## Exercise: a search through crystals that contain tungsten for a chosen formation energy

We have 10 crystals that contain tungsten and want the one with a formation energy of -0.6844 eV/atom, allowing 0.0400 eV/atom. The formation energy is calculated with LDA in SIESTA for one candidate at a time. The table below lists the mean nearest-neighbour distance for each candidate, taken from earlier calculations.

| candidate | structure | mean nearest-neighbour distance (Å) |
|---|---|---|
| ZrWN | P3m1 | 2.146 |
| TaW2Mo2 | I4/mmm | 2.712 |
| IrW | Pmma | 2.699 |
| Ta6WSi7 | C2/m | 2.481 |
| NbWTe2SeS | P3m1 | 2.584 |
| WO3 | Pbca | 1.809 |
| NbWTe2S2 | P3m1 | 2.539 |
| NbW3 | Cu3Au type | 2.839 |
| NbW3Se5S3 | Pm | 2.453 |
| TaWMo2Se8 | Cm | 2.539 |

For crystals that contain tungsten, a larger mean nearest-neighbour distance mostly goes with a higher formation energy, according to earlier results. This helps us decide which candidate to try. The first candidate is NbWTe2SeS, and its formation energy comes out as -0.5524 eV/atom. The value is too high, so we choose NbWTe2S2, which has a smaller mean nearest-neighbour distance of 2.539 Å. The calculation gives -0.6682 eV/atom. We are within the tolerance now, so the search stops here with this crystal after two runs.